## Finding the strain along [11-20] under uniaxial stress that gives MoP (WC type) a specified minimum optical phonon frequency

The task is to find the strain along [11-20] under uniaxial stress at which the minimum optical phonon frequency of MoP (WC type) reaches 391 cm⁻¹, within 1 cm⁻¹. This is answered by calculations with PBE in CP2K 2026.2. A run may be performed at each of the settings -3, -2, -1 and 0 %, but at no other setting.

At 0 %, the first calculation yields 387 cm⁻¹. The first run, at the extreme setting, gave a value that was too low, which leaves only one direction open. The run at -2 % comes next and yields 394 cm⁻¹. A straight line through the last two runs reaches the target at about -1.1 %. The nearest available setting is -1 %, which gives 391 cm⁻¹. This lies within the tolerance of the target value, and no further runs are needed.